**What pressure gives CuScO2 (R-3m) the density we want?**

The question here is which pressure brings the density of CuScO2 (R-3m) to 4.73 g/cm³, within 0.01 g/cm³. We answer it with PBEsol calculations in VASP. The choice is limited to the settings that can actually be calculated, namely 0, 1.5, 3, 4.5 and 6 GPa.

To begin with, a run at 0 GPa gives 4.63 g/cm³.

Physics gives a clear hint here, since pressure raises the density. As the value so far is too low, the next step is 1.5 GPa, which yields 4.67 g/cm³.

The step was in the right direction but too short, so we go on to 4.5 GPa and get 4.77 g/cm³.

A straight line through the last two runs reaches the target at about 3.3 GPa. The nearest available setting is 3 GPa, which gives 4.72 g/cm³.

This meets the target of 4.73 g/cm³ within the tolerance, so no further runs are needed. In all, the search took four runs.